# Effect of biaxial strain in the (0001) plane on the density of AlN (wurtzite)

Calculations with MEAM in LAMMPS were run to find the biaxial strain in the (0001) plane that brings the density of AlN (wurtzite) to 3.293 g/cm³, within 0.006 g/cm³. Calculations can only be run at -2, -1, 0, +1 and +2 %.

At +1 %, the first run gives 3.228 g/cm³. So far the value is too low. Since stretching a crystal usually lowers its density, the next setting lies on the side that corrects this, and 0 % gives 3.260 g/cm³. From a linear estimate through the last two runs, the target lies at about −1.0 %. The closest setting, −1 %, gives 3.293 g/cm³. With this, the search is complete after three runs.

The table below gives every run in the order of execution.

```
strain (%)	density (g/cm³)
1	3.228
0	3.260
-1	3.293
```